Using PBE in VASP 6.6.1, I searched for the biaxial strain in the (001) plane at which the calculated volume per atom of InAlN2 (Pmn2_1) equals 13.545 Å³ to within 0.050 Å³. Calculations can be carried out only at the following settings: -3, -1.5, 0, +1.5 and +3 %.

I began at +1.5 % and obtained 13.329 Å³. It is known that stretching a crystal usually gives it more volume. As my value so far was too low, I moved to +3 %, where the calculation gave 13.566 Å³. With this value inside the tolerance, I stopped the search after two runs in total.